A target strain normal to the plane of 0.460 %, with a tolerance of 0.100 %, is set for ZrHfTi2Si8 (Pm). The required biaxial strain in the (100) plane is located by calculations with r2SCAN in VASP. Only the settings -1.6, -0.8, +0.8 and +1.6 % are available for runs.

The search is started at +1.6 %, where −0.904 % is obtained.

Because a crystal that is stretched in a plane usually gets thinner across it, and the value so far is too low, the search was moved to +0.8 %. A value of −0.465 % was found.

The last two runs, joined by a straight line, point to about −0.89 %. The nearest setting that can be used is −0.8 %, where 0.485 % is found.

The target of 0.460 % is thereby met within the tolerance. No further runs are needed.

All runs are reported below in the sequence in which they were performed.

| strain (%) | normal strain (%) |
|---|---|
| 1.6 | −0.904 |
| 0.8 | −0.465 |
| −0.8 | 0.485 |